## Which of the crystals of space group Cmcm has the Debye temperature we are after?

Which of 15 crystals of space group Cmcm has a Debye temperature of 491 K, to within 20 K? We calculate the Debye temperature for one candidate at a time, using PBEsol in the unnamed plane-wave code. Here is the volume per atom of each candidate, as found in earlier calculations.

```
candidate  volume per atom (Å³)
NiMoO4                     12.3
YBiSeO2                    17.6
MgAu2P                     17.9
Al2Ru                      13.7
Cs2PbO3                    22.1
ThPt                       23.9
Zr3AlN                     17.1
Zr2HfAlN                   16.9
ThAu                       25.1
RbAg2I3                    37.1
Al2SiO5                     9.3
Rh2W                       14.1
MgSeO4                     12.2
CoRu                       11.7
FeCo3Ge                    11.1
```

A helpful pattern from earlier results on crystals of space group Cmcm is that a larger volume per atom usually comes with a lower Debye temperature. We follow it when choosing.

The first candidate is Al2SiO5. Its Debye temperature comes out as 916 K. We are above the target, so we go to ThPt, whose volume per atom is larger at 23.9 Å³. This gives 162 K. The last two results define a straight line that reaches the target at a volume per atom of about 17.5 Å³. YBiSeO2, with 17.6 Å³, is the closest of the remaining crystals, and it gives 272 K. The result is below the target, so the next candidate should have a smaller volume per atom. We choose CoRu, with 11.7 Å³, and get 539 K. A linear estimate from the last two results suggests a volume per atom of about 12.8 Å³. Among those left, NiMoO4 is nearest at 12.3 Å³. Its result is 431 K. Too low. Following the rule of thumb, we move to a smaller volume per atom and try MgSeO4 (12.2 Å³), which gives 478 K. The result is near enough to 491 K, and this crystal is the one we wanted.